Ge2TeS (P4/mmm): lattice parameter c against pressure

Which pressure gives Ge2TeS (P4/mmm) a lattice parameter c of 5.6695 Å, within 0.0090 Å? This is found by calculation, with rVV10 in VASP 6.6.1. The choice is restricted to 0, 1.5, 3 and 6 GPa.

First run at 1.5 GPa: the result is 5.8043 Å.

The value so far is too high. Since pressure usually shortens the lattice parameters, the next setting is 3 GPa, on the side this points to. It gives 5.7573 Å.

A straight line through the two latest points meets the target at roughly 5.8 GPa. Next is 6 GPa, the nearest available, giving 5.6756 Å.

That is within the tolerance, so the search ends here.